# Data on ZrTi3Si2Ge2 (Pm): strain normal to the plane versus biaxial strain in the (010) plane

The aim here is to find the biaxial strain in the (010) plane at which the strain normal to the plane of ZrTi3Si2Ge2 (Pm) reaches 0.54 % within 0.10 %, using r2SCAN calculations in VASP 6.6.1. Runs are available at -1.6, -0.8, +0.8 and +1.6 % and at no other settings, which means the setting in question can only be one of these.

The search begins at −1.6 %, where the result is 1.17 %. It is known that a crystal that is stretched in a plane usually gets thinner across it. With the current value too high, this pointed the search toward +0.8 %, and the run there gave −0.53 %.

From a straight line through the last two runs, the target should be reached at about −0.71 %. The next run is therefore made at −0.8 %, the nearest setting available, and gives 0.58 %. That is close enough to 0.54 % to fall within the tolerance, and no further runs were needed.